Using r2SCAN+D3(BJ) in VASP, we calculate the minimum direct gap of 13 sheets that contain gallium one by one until one reaches 2.4 eV within 0.1 eV. Earlier calculations give the mean nearest-neighbour distance of each candidate, as the table lists.

```
candidate                     form  mean nearest-neighbour distance (Å)
GaIn5Se4S2            single layer                                 2.55
GaInTeSe              single layer                                 2.63
Ga4SeS3                   2 layers                                 2.35
Ga2TeSe       parallel, Te over Ga                                 2.50
Ga2In4TeSe5           single layer                                 2.58
GaIn5Te3Se3           single layer                                 2.64
GaTlTeSe              single layer                                 2.66
Ga4In2Se3S3           single layer                                 2.41
Ga3In3Te2Se4          single layer                                 2.56
Ga4TeSe3              single layer                                 2.47
Ga4Se3S               single layer                                 2.41
GaIn3Te4                  2 layers                                 2.73
Ga3In3Se4S2               2 layers                                 2.47
```

Earlier work on sheets that contain gallium shows the minimum direct gap mostly falling as the mean nearest-neighbour distance rises, so candidates with a larger mean nearest-neighbour distance are expected to have a smaller minimum direct gap.

Our first calculation, on Ga2In4TeSe5, returns 1.5 eV.

The value falls short, so we move to Ga4SeS3, with a smaller mean nearest-neighbour distance of 2.35 Å. It returns 2.4 eV.

This crystal meets 2.4 eV, and the search concludes.